Among 11 crystals that contain silicon, one is sought whose density equals 10.23 g/cm³, to within 0.30 g/cm³. Candidates are calculated one after another with PBE, using SIESTA. The candidates and their known values of the mean atomic mass are presented in the following table.

<table>
<tr><th>candidate</th><th>mean atomic mass (u)</th></tr>
<tr><td>NiPd2PtSi2Ge2 (Pm)</td><td>84</td></tr>
<tr><td>ZrHfSi2O8 (I-4m2)</td><td>38</td></tr>
<tr><td>LiYSi (P-62m)</td><td>41</td></tr>
<tr><td>ZrPtSi (Pnma)</td><td>105</td></tr>
<tr><td>Si2N2O (Cmc2_1)</td><td>20</td></tr>
<tr><td>Mg4Hf2SiSnN8 (P1)</td><td>45</td></tr>
<tr><td>PdIrSi2 (Pmm2)</td><td>89</td></tr>
<tr><td>NbSi5C6 (P3m1)</td><td>25</td></tr>
<tr><td>SiSn (Cm)</td><td>73</td></tr>
<tr><td>La3Si2F (P-4m2)</td><td>82</td></tr>
<tr><td>CoNiPdRuSi8 (Cm)</td><td>46</td></tr>
</table>

For crystals that contain silicon, the mean atomic mass and the density have been found to rise together in most cases, which informs the selection of the next candidate.

1. The initial candidate, ZrHfSi2O8, gives a value of 5.65 g/cm³.
2. Because this value is below the target, the next calculation concerns NiPd2PtSi2Ge2, whose mean atomic mass is higher, at 84 u. It returns 9.03 g/cm³.
3. The last two results, taken along a straight line, suggest a mean atomic mass near 100 u. Among those not yet calculated, ZrPtSi comes closest at 105 u. Its result is 10.47 g/cm³.

Accordingly, this is the crystal sought, and no further candidates need to be examined.